At which biaxial strain in the (0001) plane does the volume per atom of Si5GeSnC5 (P3m1) reach 12.95 Å³, within 0.02 Å³? Calculations with GFN1-xTB in tblite 0.8.0 answer this. Calculations can be run at -1, -0.5, 0, +0.5 and +1 % and at no other settings.

Run 1 at 0 %: 13.05 Å³.

It is known that stretching a crystal usually gives it more volume. As the value so far is too high, −0.5 % is chosen next and yields 12.95 Å³. The result lies within the tolerance of the target, and the search stops after two runs.